The task is to locate the biaxial strain in the (0001) plane at which Ge3N4 (P6_3/m) reaches a minimum direct gap of 2.48 eV, with a tolerance of 0.03 eV. Calculations were done with PBEsol in GPAW 26.7.0. Only the following settings can be checked: -3.6, -2.4, -1.2 and 0 %.

At 0 %, the starting point, the result is 1.98 eV. The first run used the setting at one end of the range, and its value came out too low. Only settings on one side remain, so −1.2 % is next. It gives 2.20 eV.

On a linear estimate the target lies at about −2.7 %. Running at the nearest available setting, −2.4 %, yields 2.37 eV. A straight line through the last two runs reaches the target at about −3.2 %. The nearest available setting is −3.6 %, which gives 2.48 eV. This lies within tolerance of the target of 2.48 eV, and the search ends after four runs.